At what strain along [100] under uniaxial stress does the uniaxial stress of LaF3 (Pnma) reach 0.4 GPa, to within 0.1 GPa? We answer this with calculations using PET-OMat-S in UPET 0.3.1. The choice is restricted to -1, -0.5, +0.5 and +1 %, since these are the only settings at which a run can be made.

The first run, at +1 %, gives 0.8 GPa. So far the value is too high. Physics gives a clear hint here: more stretching needs more tensile stress. Following that hint, we move to +0.5 % and obtain 0.4 GPa. This is within the tolerance, and the search ends here after two runs.